The target is a strain normal to the plane of 0.420 % for RhRu (C2/m), with a tolerance of 0.080 %, and the setting to be varied is the biaxial strain in the (100) plane. The calculations are done with PET-MAD-S 1.6 in UPET 0.3.1. Only the settings -1.6, -0.8, +0.8 and +1.6 % are available for the runs.

The first calculation, at +1.6 %, gives −0.745 %. So far the value is too low. Since a crystal that is stretched in a plane usually gets thinner across it, the next setting should lie on the side that corrects this, and −0.8 % was chosen. It gave 0.397 %. With this result the target of 0.420 % is met within the tolerance, and the search ends.